The search is among 14 films that contain tin. The target is an ionisation energy of 5.037 eV, within 0.100 eV. Calculations are made singly, with r2SCAN in VASP. Relaxation of the structures was done beforehand, with PBE. The band gap of each candidate is known from earlier calculations. The values are listed below.

| candidate | crystal structure | film | band gap (eV) |
|---|---|---|---|
| SnPbSe2(100) | P4/nmm | 8.7 Å | 1.01 |
| HfSn3O8(010) | Cmmm | 10.3 Å | 1.57 |
| Si3Sn(11-20) | R3m | 6.1 Å, H-capped | 1.68 |
| Si2GeSn(11-20) | P3m1 | 8.2 Å, H-capped | 1.64 |
| HfSnO4(100) | P-42_1m | 9.7 Å | 2.87 |
| BaSnF6(11-20) | R-3 | 7.6 Å | 6.06 |
| SiSn(100) | Pmm2 | 10.7 Å, H-capped | 1.09 |
| Sn3N4(0001) | P6_3/m | 3.5 Å | 1.41 |
| SnS(010) | Pnma | 4.0 Å | 1.43 |
| CdSnO3(100) | C2/m | 17.4 Å | 1.13 |
| SnPbSeS(11-20) | R3m | 8.5 Å | 1.27 |
| SnPb2SeS2(010) | Cm | 8.5 Å | 1.32 |
| SnPb4Se5(100) | I4/mmm | 8.8 Å | 1.10 |
| SnSe(001) | rock salt | 12.1 Å | 0.72 |

For films that contain tin, earlier results indicate that band gap and ionisation energy mostly rise together. The candidates are chosen with this in mind.

1. The search begins with Si2GeSn(11-20). It gives 4.913 eV.
2. This is too low. So a crystal with a larger band gap is taken next: Si3Sn(11-20), with 1.68 eV. It gives 4.988 eV.

This crystal is accordingly the one looked for, and no further crystals are examined.